Which biaxial strain in the (001) plane brings GaIn3P4 (P-4m2) to the target minimum direct gap?

Here we search for the biaxial strain in the (001) plane at which the minimum direct gap of GaIn3P4 (P-4m2) equals 1.13 eV to within 0.01 eV, using HSE06@PBE in GPAW 26.7.0. The crystal structures used here had been relaxed beforehand with PBE. We can only run the calculation at -1.6, -0.8, 0, +0.8 and +1.6 %.

At 0 %, the first run gives 1.29 eV. That is too high, and one run does not tell us which way to go, so we try a second run at -1.6 %. It gives 1.35 eV.

The last step went the wrong way, so we go to the other side, to +0.8 %. That gives 1.24 eV. The last step helped but did not go far enough, so we move on to +1.6 %. The result there is 1.13 eV. This is close enough to the target of 1.13 eV, and the search ends after four runs.